To find the pressure that brings the band gap of HfO2 (P2_1/c) to 4.09 eV (tolerance 0.02 eV), we ran a series of PBEsol calculations in GPAW 26.7.0. Only the settings 0, 2.5, 5 and 7.5 GPa are accessible in the present set of runs.

Our initial setting of 0 GPa gives 3.90 eV. 2.5 GPa was tried next, because the first run, made at the end of the range of settings, gave a value that was too low and left candidates on one side only. It gave 3.97 eV. Linear estimation from the last two results places the target near 6.8 GPa, so we ran 7.5 GPa, which yields 4.22 eV. From a straight line through the two most recent points, the target lies at roughly 4.9 GPa. At 5 GPa, the closest setting available, we obtain 4.09 eV. The result agrees with the target of 4.09 eV within the tolerance, so the search stopped here.